### Searching crystals of space group P3_221 for a target band gap

Among 8 crystals of space group P3_221, the crystal with a band gap of 6.458 eV, within 0.300 eV, was searched for by calculating candidates individually with mBJ in VASP. The geometries were taken from earlier relaxations performed with PBEsol.

The following table gives the known mean atomic mass of each candidate.

| candidate | mean atomic mass (u) |
|---|---|
| AlAsO4 | 28 |
| AlNO4 | 17 |
| SiO2 | 20 |
| Se | 79 |
| AlSbO4 | 35 |
| Te | 128 |
| TiO2 | 27 |
| AlBiO4 | 50 |

For crystals of space group P3_221, previous calculations indicate that those with a higher mean atomic mass mostly have a smaller band gap, and the next candidate was chosen on this basis.

The first candidate, SiO2, gave a band gap of 8.389 eV.

Since the value was too high, AlBiO4 was calculated next, its mean atomic mass of 50 u being higher. The result was 2.667 eV.

Linear estimation from the two most recent results points to a mean atomic mass of about 30 u. Among the remaining crystals, AlAsO4, with 28 u, is closest and gave 6.457 eV.

This crystal thus satisfies the target of 6.458 eV and concludes the search.